Our target is a mean nearest-neighbour distance of 2.114 Å for ZrTi3N4 (C2/m), with a tolerance of 0.001 Å. The quantity to vary is the biaxial strain in the (010) plane. Calculations are done with MACE-MPA-0 in MACE. Runs are possible only at the settings 0, +1, +2 and +3 %.

The first run is at +1 %. It gives 2.118 Å.
We have a value that is too high. It is known that stretching a crystal usually moves its atoms apart. That points the search toward 0 %. With 0 % we obtain 2.113 Å.
This lies within the tolerance, so we are done.